Calculations at the PET-OMat-S level in UPET are used here to find at which thickness of a film with (11-20) faces the mean nearest-neighbour distance of AlCo (R-3m) equals 2.415 Å, within 0.002 Å. Runs are possible only at the following settings: 5.4, 6.7, 8 and 9.4 Å.

At 6.7 Å, the first result is 2.434 Å.

As the value is above the target and the direction is not yet known, a run at 8 Å follows. The result is 2.441 Å.

That step went the wrong way, so the next run is at 5.4 Å, on the other side. It gives 2.414 Å.

That is close enough to 2.415 Å, and the search stops after three runs.